### Finding the strain along [100] under uniaxial stress that gives NaLiFe2F6 (Amm2) a chosen transverse strain

At what strain along [100] under uniaxial stress does the transverse strain of NaLiFe2F6 (Amm2) come to 0.32 %, within 0.03 %? I answered this with PBEsol calculations in VASP. In practice, runs were possible at the following settings and no others: -1, -0.5, +0.5 and +1 %.

I started at −0.5 %, which gives 0.16 %. It is known that a crystal that is stretched in one direction usually shrinks across it. As the result up to this point was too low, this pointed towards −1 %, which gave 0.32 %. This is close enough to 0.32 % to meet the tolerance, and so the search ended.